A crystal with the target volume per atom among crystals that contain tin

This entry records a search among 9 crystals that contain tin for a volume per atom of 12.5 Å³, within 0.4 Å³. I run revTPSS in VASP 6.6.1 for one candidate at a time.

The candidates and their mean atomic masses, which are already known:

| candidate | mean atomic mass (u) |
|---|---|
| CdSnAs2 (P-4m2) | 95 |
| Si5SnN8 (R-3m) | 27 |
| Ba2ZrSnO6 (Fm-3m) | 58 |
| AgSn (P4mm) | 113 |
| TiGe4SnO12 (C2) | 36 |
| Si3Ge4Sn (P-43m) | 62 |
| BaSn2PbO6 (I4mm) | 68 |
| SnC (P6_3mc) | 65 |
| Si3Sn4C (Pm) | 71 |

In earlier results for crystals that contain tin, the mean atomic mass and the volume per atom mostly rise together, with a higher mean atomic mass usually meaning a larger volume per atom. This guides my choice.

For CdSnAs2, the first candidate, I get 28.4 Å³. The result is too high. Next is Si5SnN8, whose mean atomic mass is lower at 27 u, and it gives 9.2 Å³. The last two results define a straight line that reaches the target at a mean atomic mass of about 39 u. Of the candidates not yet calculated, TiGe4SnO12 (36 u) is closest, and its result is 13.3 Å³. After three runs, I have not found a suitable crystal. The results and the search rule place the wanted mean atomic mass between 27 u and 36 u, and no remaining candidate lies there. TiGe4SnO12 came closest, with 13.3 Å³.